# W3MoTe2S6 (Pm): setting the density by varying the share of S replaced by Se

The aim is to find the share of S replaced by Se that brings the density of W3MoTe2S6 (Pm) to 8.690 g/cm³, with a tolerance of 0.060 g/cm³. Runs were done with r2SCAN+D3(BJ) in VASP. Only a fixed set of settings can be used for the runs, namely 0, 16.7, 50, 83.3 and 100 %.

A first calculation was made at 0 %, giving 7.579 g/cm³. The first run was made at an extreme of the available settings, and its result was too low. Only settings on one side therefore remain, so 16.7 % was tried next. This gave 7.775 g/cm³. A straight line through the last two runs reaches the target at about 95 %. The nearest available setting is 100 %, which gives 8.708 g/cm³. This falls within the tolerance, so the search is complete after three runs.